The task is to find, among 8 crystals of space group I4/mmm, a crystal whose formation energy is −2.6520 eV/atom within 0.1000 eV/atom. We use SevenNet-l3i5 in SevenNet 0.13.0 and calculate one candidate after the other. The following table shows the mean nearest-neighbour distance for all candidates, known from earlier calculations.

```
candidate   mean nearest-neighbour distance (Å)
HfCr2CN2                                   2.08
WSi2                                       2.61
Cs2AgF4                                    2.47
LiTlRu2                                    2.67
LiAg3                                      2.90
ZrGa3                                      2.76
Ce2CuO4                                    2.20
SrLi2Nb2O7                                 2.06
```

We pick candidates with one trend in mind. In earlier results for crystals of space group I4/mmm, a larger mean nearest-neighbour distance mostly came with a higher formation energy.

The first candidate is LiTlRu2, and its formation energy comes out as 0.4142 eV/atom.

That is too high, so the next candidate should have a smaller mean nearest-neighbour distance: HfCr2CN2, with 2.08 Å. It gives −0.5239 eV/atom.

We need a lower result, which points to a smaller mean nearest-neighbour distance. SrLi2Nb2O7, with 2.06 Å, gives −2.6069 eV/atom.

We are within the tolerance now, so the search stops here with this crystal after three runs.